Objective: find the shear strain between [010] and [001] at which the mean nearest-neighbour distance of Ge3TeSeS (Cm) reaches 2.548 Å, within 0.002 Å. Method: PET-MAD-S 1.6 calculations in UPET. Calculations can be carried out for 0, +2.25, +4.5 and +6.75 % only, and at no other setting.

Starting at 0 %, the calculation gives 2.585 Å. First run at an extreme setting: value too high. Remaining settings are all on one side. Next run: +2.25 %, result 2.576 Å. The result moved toward the target but did not reach it, so the search continues to +4.5 %, which gives 2.563 Å. The last two runs, joined by a straight line, give an estimate of about +7.1 %. The next run is at +6.75 %, the nearest setting available, and gives 2.549 Å. This satisfies the tolerance, so no further runs are needed. Total: four runs.